For Zn3Pt3Ge2 (Pm) I look for the biaxial strain in the (001) plane at which the mean nearest-neighbour distance comes to 2.5229 Å, within 0.0006 Å, using PBEsol calculations in the unnamed code. Runs are possible at -2.4, -1.6, -0.8 and 0 %, and at no other settings.

Starting at 0 %, I find 2.5355 Å. I have a value that is too high. Because stretching a crystal usually moves its atoms apart, the next setting to try is -1.6 %, and it yields 2.5284 Å.

If the value changed linearly, the target would be reached at about -2.84 %. The closest available setting is -2.4 %. It gives 2.5232 Å. This is near enough to 2.5229 Å, and the search is finished.